A change in volume per atom of −1.58 %, within 0.10 %, is sought among 16 copper-doped crystals. Candidates are calculated one after another with PET-OMat-S+D3(BJ) in UPET.

For each candidate, the distance to the site's neighbours was calculated earlier. These values appear below.

```
candidate  crystal structure                      defect  mean distance to neighbours (Å)
Na3AgO                 Pm-3m  Cu-doped, cell of 35 atoms                             3.20
Mg2IBr3                 P3m1  Cu-doped, cell of 24 atoms                             2.66
TiPtGe          half-Heusler  Cu-doped, cell of 24 atoms                             2.50
Zn5CdS6                 P3m1  Cu-doped, cell of 36 atoms                             2.30
Zn3In2S6                P3m1  Cu-doped, cell of 33 atoms                             2.29
MgZnO2                    P2  Cu-doped, cell of 32 atoms                             2.14
MoSnS4                 P-6m2  Cu-doped, cell of 24 atoms                             2.42
MgSiN2                Pna2_1  Cu-doped, cell of 32 atoms                             2.09
MgZn2S3                  R3m  Cu-doped, cell of 24 atoms                             2.31
MgZn4O5               I4/mmm  Cu-doped, cell of 50 atoms                             2.15
CdCl2                  P-4m2  Cu-doped, cell of 24 atoms                             2.27
NiO2               CdI2 type  Cu-doped, cell of 27 atoms                             1.92
KMgAs                 P4/nmm  Cu-doped, cell of 24 atoms                             2.66
SiSe2                   Ibam  Cu-doped, cell of 36 atoms                             2.36
MgZn3O4                P-43m  Cu-doped, cell of 32 atoms                             1.99
Al2O3                   R-3c  Cu-doped, cell of 40 atoms                             2.00
```

The search was guided by earlier results for copper-doped crystals. In these, the change in volume per atom is mostly smaller where the distance to the site's neighbours is larger.

1. Cu-doped MgSiN2 is calculated first. Its change in volume per atom comes out as −0.30 %.
2. This lies above the target. A larger distance to the site's neighbours is needed. Cu-doped TiPtGe has 2.50 Å and gives −1.54 %.

The crystal meets the condition. The search took two runs.